We seek the pressure at which Ca2OF2 (Cmmm) attains a band gap of 3.502 eV, within 0.004 eV, using r2SCAN calculations in VASP. Calculations are, however, available only at 0, 1.5, 3 and 4.5 GPa, so the answer must be drawn from these settings alone.

The calculation at 0 GPa returns 3.430 eV.

3 GPa is taken next, because the first run, made at the outermost setting, returned a value that was too low and so left only one direction open. The value at 3 GPa is 3.503 eV.

As this is within the tolerance of the target, the search is complete, having required two runs in all.